**Finding the pressure at which FeSi (P2_13) reaches a target mean nearest-neighbour distance**

At which pressure does the mean nearest-neighbour distance of FeSi (P2_13) reach 2.246 Å, within 0.002 Å? This section answers the question with LDA calculations in GPAW 26.7.0. Calculations are available only at 0, 4, 8, 12 and 16 GPa.

A first calculation at 12 GPa yields 2.222 Å. It is known that pressure usually brings the atoms closer together. Given a result that is too low, the search continued with 4 GPa, which gave 2.238 Å. A linear estimate from the last two runs places the target near 0.0 GPa. The closest setting that can be used is 0 GPa, and it yields 2.246 Å. The value falls within the tolerance, which ends the search after three runs.